### Which of the crystals of space group Fddd meets the volume per atom target

Target: a volume per atom of 12.57 Å³, within 0.20 Å³, among 11 crystals of space group Fddd. Calculations run one candidate at a time, with PET-OMAD-S in UPET. Each candidate is listed with its mean atomic mass, which is already known.

| candidate | mean atomic mass (u) |
|---|---|
| ZrAl2 | 48 |
| In2Ru | 110 |
| Ga2Ru | 80 |
| NbGe2 | 79 |
| Al2Ru | 52 |
| BaC8 | 26 |
| TiGe2 | 64 |
| K2Pd3Se4 | 79 |
| NaH2N | 10 |
| VSi2 | 36 |
| SiO2 | 20 |

Among crystals of space group Fddd, a higher mean atomic mass has mostly gone with a larger volume per atom in earlier results, so that guides which candidate to try.

A first calculation for TiGe2 gives 15.48 Å³. Since the value is too high, VSi2 is tried next for its lower mean atomic mass of 36 u. It gives 12.48 Å³. With 12.48 Å³ for VSi2, the search ends after two runs.